Target: a density of 3.17 g/cm³ for SiC (P6_3mc), within 0.01 g/cm³. Parameter: strain along [11-20] under uniaxial stress. Method: MACE-MPA-0 in MACE 0.3.16. Settings other than -2, -1, 0, +1 and +2 % cannot be run.

A first calculation at 0 % yields 3.15 g/cm³. Given that the present value is too low and that stretching a crystal usually lowers its density, the appropriate next setting is -2 %. It gives 3.19 g/cm³. A straight line through the last two points meets the target at about -1.0 %, so the next run is at -1 %, the nearest available setting. It gives 3.17 g/cm³. This meets the target of 3.17 g/cm³ within the tolerance, and the search stops here.